### Picking a crystal by transverse speed of sound among crystals of two elements

In this exercise, the transverse speed of sound of 9 crystals of two elements is calculated one at a time with PET-MAD-S 1.6 in UPET 0.3.1 until one comes within 0.1 km/s of 2.6 km/s.

Earlier calculations give the volume per atom of each candidate, listed in the table below.

```
candidate   structure  volume per atom (Å³)
WSi2           I4/mmm                13.334
NaPb3      Cu3Au type                29.351
Na5Li           P-3m1                35.280
TiO2           P3_221                19.748
ZnTe           P6_422                25.958
AgSn3      Cu3Au type                24.416
WGe2           I4/mmm                15.020
Ag3Au2           R-3m                17.550
ZnTe        rock salt                23.546
```

In earlier results for crystals of two elements, crystals with a larger volume per atom mostly show a lower transverse speed of sound. That is the rule used here to select candidates. The first candidate is AgSn3, with a transverse speed of sound of 1.0 km/s. Since the result is too low, we pick a crystal with a smaller volume per atom, namely WSi2 (13.334 Å³), and get 4.2 km/s. The last two results, joined by a straight line, point to a volume per atom of about 18.875 Å³. Of those left, TiO2 with 19.748 Å³ is nearest. It yields 2.6 km/s. This crystal matches the target of 2.6 km/s within the tolerance, so it is the one we were looking for.